To find the pressure at which RbZr2InO6 (I-42m) has a lattice parameter a of 5.65 Å (within 0.01 Å), I ran a series of PBE calculations with Quantum ESPRESSO. We can run the calculation at 0, 2, 4 and 6 GPa and at no other setting.

The first run, at 0 GPa, gives 5.74 Å. At this point the result is too high. We know that pressure usually shortens the lattice parameters, so the search moves to 4 GPa, and that run gives 5.68 Å. A linear estimate from the last two results points to roughly 6.0 GPa. Running at 6 GPa, the nearest setting to that, gives 5.65 Å. The result is within the tolerance, which ends the search after three runs.